Finding the thickness of a film with (11-20) faces that gives MgZn2CdS4 (P3m1) a target mean nearest-neighbour distance

Task: find the thickness of a film with (11-20) faces at which the mean nearest-neighbour distance of MgZn2CdS4 (P3m1) reaches 2.328 Å, within 0.002 Å. Each run calculates the mean nearest-neighbour distance with PBEsol in GPAW. Each run must use one of the following settings: 3.9, 5.9, 7.8 and 9.8 Å.

At 5.9 Å, the first calculation gives 2.313 Å. The value is too low. With only one run the direction is unknown, so the next run probes 3.9 Å and gives 2.284 Å. Wrong direction. Switching to the other side, the run at 9.8 Å gives 2.329 Å. With this result inside the tolerance, the search for 2.328 Å is complete.